Calculations with HSE06 in VASP 6.6.1 are run on one candidate at a time to find which of 12 crystals that contain oxygen has an onset of strong absorption of 6.1 eV, within 0.2 eV.

For each candidate, the minimum direct gap from earlier calculations is as follows.

```
candidate,minimum direct gap (eV)
KO (P4_2/mnm),3.192
TiGeO4 (I-4),6.345
SiPb6O8 (F-43m),3.478
LaInO3 (cubic perovskite),4.538
Sr2ZrSnO6 (P4/mmm),4.816
Sr2TaAlO6 (Fm-3m),5.212
VCuO3 (R-3),1.803
GeCO4 (I-4),7.517
MgSiO3 (Cmcm),7.100
AgNbO3 (P4mm),3.201
Li3BiO4 (I-43m),2.923
Ba3SnO4 (Amm2),3.233
```

Earlier results for crystals that contain oxygen show that those with a larger minimum direct gap mostly have a higher onset of strong absorption, which guides the choice.

First comes TiGeO4. Its onset of strong absorption is 6.4 eV. Above target. Next is Sr2TaAlO6, whose minimum direct gap is smaller, at 5.212 eV. It returns 6.0 eV. The search ends with this crystal, which meets the target after two runs.